# Adjusting shear strain between [110] and [001] to reach a chosen Fermi velocity in TiC (rock salt)

Here the shear strain between [110] and [001] is varied until the calculated Fermi velocity of TiC (rock salt) lies within 0.01 ×10⁵ m/s of 5.36 ×10⁵ m/s. All runs use PBE in VASP. The available settings are 0, +1.12, +2.25 and +3.38 %, and runs at any other setting are not possible.

A first calculation at +1.12 % yields 5.49 ×10⁵ m/s.

The value lies above the target. Since one run alone does not reveal the direction, a second run is made at +2.25 %, which gives 5.39 ×10⁵ m/s.

The last step moved the value in the right direction but not far enough, so the next run goes further, to +3.38 %, and gives 5.36 ×10⁵ m/s.

The value is close enough to the target, and the workflow ends the search at this point.

The table below lists every run described above, in the order in which it was made.

| strain (%) | mean Fermi velocity (×10⁵ m/s) |
|---|---|
| 1.12 | 5.49 |
| 2.25 | 5.39 |
| 3.38 | 5.36 |